**W3Si5Ge (Fmm2): matching a target volume per atom by varying the pressure**

We searched for the pressure that gave W3Si5Ge (Fmm2) a volume per atom of 13.36 Å³, within 0.03 Å³. The calculations used SevenNet-0 in SevenNet. The available settings were 0, 2.5, 5, 7.5 and 10 GPa. No others could be used.

At 7.5 GPa, the first run gave 13.49 Å³.

So far the result was too high. It is known that pressure lowers the volume per atom. That pointed to 10 GPa as the next setting. The run gave 13.35 Å³.

That met the tolerance. The search was over after two runs.

Interpolating between the runs, exactly 13.36 Å³ would have been reached at about 9.82 GPa.